We look for the biaxial strain in the (001) plane at which LiF (rock salt) has a volume per atom of 8.126 Å³, within 0.020 Å³, using PET-MAD-S 1.6 calculations in UPET. Calculations are available only at the following settings: -1.6, -0.8, 0, +0.8 and +1.6 %.

The search begins at 0 %, with a result of 8.033 Å³. So far the result is too low. It is known that stretching a crystal usually gives it more volume. The search therefore continues with +1.6 % and obtains 8.202 Å³. From the last two runs, a linear estimate gives about +0.88 %. The closest available setting, +0.8 %, yields 8.116 Å³. Here the result meets the tolerance, and the search ends.